## Searching among crystals of space group Pm for a chosen minimum direct gap

The search covers 13 crystals of space group Pm, with the goal of a minimum direct gap of 1.58 eV within 0.08 eV. One candidate at a time is calculated with HSE06@PBE, run in GPAW. The geometries of the crystals come from an earlier relaxation with rev-vdW-DF2.

For all candidates, the mean atomic mass is known in advance, as shown below.

| candidate | mean atomic mass (u) |
|---|---|
| SnPbI2Br2 | 123.25 |
| SnPbSeS | 109.24 |
| Ge3SnSe2S2 | 69.83 |
| W4Te5Se3 | 134.19 |
| WMo3Te4S4 | 92.53 |
| W4Te3Se5 | 126.08 |
| WSiAs2O8 | 40.81 |
| SiAs2TeO8 | 36.13 |
| Ge4S3O | 50.34 |
| W2Mo2Te7Se | 127.65 |
| Pb8Te2Se3S3 | 140.37 |
| Ge8TeSe5S2 | 72.98 |
| Mg2CdSn5O8 | 55.16 |

Previous work on crystals of space group Pm indicates that a higher mean atomic mass usually accompanies a smaller minimum direct gap. This relation helps decide which candidate to try next. We begin with SnPbSeS, for which the calculation gives 1.35 eV. The result lies below the target, so the next choice is WMo3Te4S4, with a lower mean atomic mass of 92.53 u. This gives 1.53 eV. This crystal meets the requirement, and the search is complete after two runs.